Calculations with PBEsol in VASP 6.6.1 show at which share of Cl replaced by Br the mean nearest-neighbour distance of SrHCl (P4/nmm) comes to 2.694 Å, within 0.003 Å. The available settings are 0, 25, 50, 75 and 100 %. No others can be used.

The first run, at 0 %, gives 2.655 Å. The search started from an extreme setting. That run gave a value that was too low. All remaining settings therefore lie on one side. The next choice was 50 %, which gave 2.678 Å. The last two runs define a straight line. It meets the target near 85 %. The nearest setting we can use is 75 %, which gives 2.694 Å. The value falls within the tolerance. The search took three runs in all.